Goal for WS2 (single layer): find the biaxial strain in its plane that gives a mean nearest-neighbour distance of 2.415 Å, to within 0.001 Å. Runs are done in CP2K at the PBEsol level. Calculations are limited to 0, +1, +2 and +4 %.

Starting at 0 %, the calculation gives 2.402 Å. Stretching a crystal usually moves its atoms apart. With the value too low, that points to +1 % as the next setting. Result: 2.408 Å. On a linear estimate the target lies at about +2.2 %. The closest setting that can be run is +2 %: 2.415 Å. Target reached, and the search ends after three runs.

Below are the runs, in the order they were done.

\begin{tabular}{lr}
\hline
strain (\%) & mean nearest-neighbour distance (Å) \\
\hline
0 & 2.402 \\
1 & 2.408 \\
2 & 2.415 \\
\hline
\end{tabular}